# Finding a crystal with a given formation energy among crystals of three elements

The goal is a formation energy of −1.71 eV/atom, within 0.10 eV/atom, among 11 crystals of three elements. Each candidate is calculated in turn, using PBE+U in VASP.

For guidance, the known mean atomic mass of every candidate is listed here.

```
candidate,mean atomic mass (u)
EuPd4B4 (P4_2/n),69.0
YVF7 (P2_1/m),30.3
MnAs2F12 (I-42d),28.9
SrCr2O5 (C2/m),34.0
Gd3Ni7P4 (C2/m),71.9
MnAs2O4 (P4_2/mbc),38.4
PrVO4 (I4_1/amd),42.6
Mg3Mn2O6 (R-3c),25.3
Gd6GaRu2 (Immm),135.0
EuGa10Os2 (Cmcm),94.6
KMn2F5 (Imma),30.5
```

Among crystals of three elements, a higher mean atomic mass has mostly gone with a higher formation energy in earlier results, and the search uses this as a guide.

1. A first run on Mg3Mn2O6 yields −2.36 eV/atom.
2. With the result too low, we turn to MnAs2O4, which has a higher mean atomic mass (38.4 u). Result: −1.76 eV/atom.

With this result, the crystal that was looked for is found after two runs.